So here's the problem: for HgTe (zinc blende), what pressure gives a shortest interatomic distance of 2.858 Å, to within 0.009 Å? We'll work it out with PBE calculations in the unnamed code. Runs exist for -2, -1, 0, 0.9, 2.1, 4.5, 15, 22.5 and 30 GPa. Those are the only settings we can pick from.

So first we try 0 GPa. That gives 2.880 Å. The value so far is too high. We know that pressure usually brings the atoms closer together, so the next setting should lie on the side that corrects this. That points to 4.5 GPa, which gives 2.784 Å.

A linear estimate from the last two points puts the target near 1.03 GPa. So we go to 0.9 GPa, the closest available setting, and get 2.857 Å. Since this is within the tolerance of the target value, there is no need for another run.